Searching among crystals that contain germanium for a chosen formation energy

This study searches among 11 crystals that contain germanium for one with a formation energy of −2.2855 eV/atom, to within 0.0900 eV/atom, calculating candidates one by one with MACE-MPA-0 in MACE. The mean atomic mass of each candidate is known beforehand and appears in the table below.

```
candidate	mean atomic mass (u)
Zr2SiGeO8 (I-4)	34.3
BaGeSO2 (P4/mmm)	54.8
MgGeN2 (R3m)	31.2
MoSiGe (Cmcm)	65.6
Ta3Ni3SiGe2 (P-6)	99.1
InGe (I-4m2)	93.7
ZnIn2GeO6 (P-6m2)	46.4
ZrTiSiGe (Pm)	60.0
GeSiO3 (Amm2)	29.7
HfGeO4 (P-42_1m)	52.5
Si3GeO8 (R3m)	23.7
```

Previous work on crystals that contain germanium indicates that a higher mean atomic mass usually accompanies a higher formation energy. This relation helps decide which candidate to try next. The first calculation, for MoSiGe, yields a formation energy of −0.2993 eV/atom. The value is above the target. The next candidate therefore has a lower mean atomic mass: Si3GeO8, at 23.7 u, gives −2.6402 eV/atom. A straight line through the last two results puts the target at a mean atomic mass of about 30.0 u. Of the crystals left, GeSiO3 comes nearest (29.7 u), and it gives −2.0265 eV/atom. After three runs, the search ends without a match. The results so far, taken together with the rule that guided the search, indicate that the wanted crystal should have a mean atomic mass between 23.7 u and 29.7 u. None of the untried candidates falls in that range, however. The closest result was that of GeSiO3, at −2.0265 eV/atom.